At which pressure does the density of Bi2AsSeCl (I-4m2) reach 7.350 g/cm³? We allow a tolerance of 0.010 g/cm³ and find the answer with r2SCAN calculations in VASP. It helps to know from the start that runs are possible only at 0, 0.5, 1 and 2 GPa and at no setting in between.

The first run, at 0 GPa, gives 7.218 g/cm³. At this point the result is too low. Here a basic fact helps us: pressure raises the density. Following it, we choose 1 GPa for the next run and obtain 7.356 g/cm³. This is close enough to the target of 7.350 g/cm³, so the search ends after two runs.